At what strain along [001] under uniaxial stress does the mean nearest-neighbour distance of LaScPbO4 (I4mm) come to 2.158 Å, within 0.001 Å? To find out, calculations were run with SevenNet-0 in SevenNet 0.13.0. Calculations are available only at the settings -1.5, 0, +1.5 and +3 %.

The first run, at +3 %, gives 2.147 Å. The result of the first run, made at an end of the range, is too low. Only settings on one side are left, and +1.5 % comes next, giving 2.149 Å.

The last run came closer but fell short, so the setting is moved further, to -1.5 %. This gives 2.158 Å. With 2.158 Å at -1.5 %, the target of 2.158 Å is reached, and the search is complete after three runs.